Search for Zn2Al3GaO8 (R-3m): at what share of Al replaced by In is the band gap equal to 1.2 eV, within 0.1 eV? Each run is a PBE+D3 calculation in CP2K 2026.2. The calculations use structures relaxed beforehand with PBE. Runs are available only at 0, 33.3, 66.7 and 100 %.

First run: 0 %, giving 3.4 eV. Since the first value was too high and came from an end setting, the search can only move one way. It moves to 66.7 %, which gives 1.7 eV.

A straight line through the last two runs reaches the target at about 86 %. The nearest setting available is 100 %. It gives 1.2 eV. This meets the target of 1.2 eV. No further runs.

The table below gives every run described above, in order.

```
share replaced (%)  band gap (eV)
0                             3.4
66.7                          1.7
100                           1.2
```